### Worked solution: matching the lattice parameter c of TiVMoN3 (P3m1) by choice of pressure

Problem: at which pressure does the lattice parameter c of TiVMoN3 (P3m1) reach 7.4928 Å, within 0.0020 Å? I answer this with PET-OMat-S calculations in UPET 0.3.1. For the calculations, I am limited to 0, 2, 4 and 6 GPa.

A first run at 0 GPa yields 7.5386 Å. So far the value is too high. From physics, pressure usually shortens the lattice parameters. I therefore continue with 2 GPa, and the result is 7.5228 Å. I draw a straight line through the last two results. It meets the target near 5.8 GPa, so I run at 6 GPa, the closest setting, and get 7.4926 Å. The result lies within the tolerance, and I end the search.